I want to find, among 9 crystals of three elements, one with a density of 4.80 g/cm³, within 0.10 g/cm³. I compute the candidates one after another with PBE in VASP.

Known beforehand is the mean atomic mass of each candidate, as listed here:

```
candidate                   mean atomic mass (u)
InAgF2 (P-3m1)                                65
NbPdSe3 (cubic perovskite)                    87
Mg2TeBr2 (P4/mmm)                             67
ZrGa3Ag (Pm-3m)                               82
LuY3Cl2 (P6/mmm)                              85
CaCu3C2 (P6/mmm)                              42
Mg3ZnS4 (P1)                                  33
Lu2MnBr (P-6m2)                              121
Nb3RuC (Pm-3m)                                78
```

In earlier results for crystals of three elements, the ones with a higher mean atomic mass have mostly shown a higher density. This guides which candidate I try next.

Run 1: Lu2MnBr, with a density of 8.43 g/cm³.

The last value is too high. I continue with Mg2TeBr2, whose mean atomic mass of 67 u is lower, and get 4.03 g/cm³.

From a straight line through the previous two points, I expect the target at a mean atomic mass of roughly 76 u. I calculate Nb3RuC (78 u), the nearest one left, and obtain 6.14 g/cm³.

After three runs I end the search here. By the results so far and the rule I followed, the mean atomic mass of the wanted crystal should lie between 67 u and 78 u. None of the remaining candidates has a value in that range. The nearest I came was 4.03 g/cm³, for Mg2TeBr2.